At which shear strain between [0001] and [1-100] does Co3IrSi4 (R3) reach a mean nearest-neighbour distance of 2.3194 Å, within 0.0009 Å? We determine this by MACE-MPA-0 calculations with MACE. For this question, only the settings 0, +1.5, +3 and +4.5 % are open to us in the runs.

Run 1 is made at +3 %. Result: 2.3288 Å. This is too high, and one point alone does not tell us which way to move. The second run, at +1.5 %, gives 2.3356 Å. Drawing a straight line through the last two results, we expect the target near +5.1 %. The closest setting we can use is +4.5 %. It gives 2.3192 Å. With this, the target of 2.3194 Å is met within the tolerance, and the search stops.